The target was a formation energy of −0.5434 eV/atom, within 0.0200 eV/atom, for AlGa5N6 (P31m), to be reached by choosing the share of Ga replaced by In. The calculations were done with r2SCAN in VASP. The calculations could be set up only at the following settings: 0, 20, 60, 80 and 100 %.

The first calculation was done at 20 % and gave −0.7443 eV/atom. The result lay below the target, and a second point was needed to find the direction. At 60 % the value was −0.5543 eV/atom. Since this lay within the tolerance, the search was complete.